We want to find, among 12 crystals that contain gallium, one with a density of 6.9 g/cm³, give or take 0.3 g/cm³. I calculate the density with PBEsol in GPAW 26.7.0 for one candidate after the other.

For every candidate the mean atomic mass is already available, as shown in the following table.

```
candidate        structure  mean atomic mass (u)
Na2GaIn              F-43m                 57.63
Ga2SiS               I-42d                 49.90
LiGa4Fe6              R-3m                 56.45
NbGa3               I4/mmm                 75.52
GaGeSn2                 Cm                 94.94
AlGaIn2Te3Se          Immm                 98.51
Li2AlGa2Ge              P1                 42.16
GaMo2C            P6_3/mmc                 68.41
GaCuPt        half-Heusler                109.45
GaPt2Sb             Pmn2_1                145.41
Ti2GaC            P6_3/mmc                 44.37
Ga4SbAs3                Pm                 78.18
```

Among crystals that contain gallium, a higher mean atomic mass has mostly gone with a higher density in earlier results. That helped decide which candidate to try.

First came Ga2SiS. Its density came out at 3.8 g/cm³.

Since the result is below the target, I moved to a higher mean atomic mass and took Ga4SbAs3 (78.18 u), which gave 5.3 g/cm³.

From the two latest results, a straight line suggests a mean atomic mass of roughly 108.35 u. Among the remaining candidates, GaCuPt is closest with 109.45 u. Its result was 11.7 g/cm³.

The linear estimate from the last two results is a mean atomic mass of about 86.00 u. The remaining candidate nearest to that is GaGeSn2, at 94.94 u, and it gave 7.1 g/cm³.

Since that is close enough to 6.9 g/cm³, this crystal is the one the search was meant to find, and the search ends after four runs.